Mg2SeS (P4/mmm): the strain along [110] under uniaxial stress needed for a wanted uniaxial stress

At which strain along [110] under uniaxial stress does the uniaxial stress of Mg2SeS (P4/mmm) reach -2.111 GPa, within 0.200 GPa? I answer this with PBEsol calculations in VASP. Runs are available at -1.5, -0.75, +0.75 and +1.5 % and at no other settings.

Run one, at +1.5 %: 1.691 GPa. My current result is too high, and more stretching needs more tensile stress. I therefore chose +0.75 % and obtained 0.881 GPa. A straight line through the last two runs reaches the target at about -2.02 %. The nearest available setting is -1.5 %, which gives -2.004 GPa. It matches the target of -2.111 GPa within the tolerance. Search complete.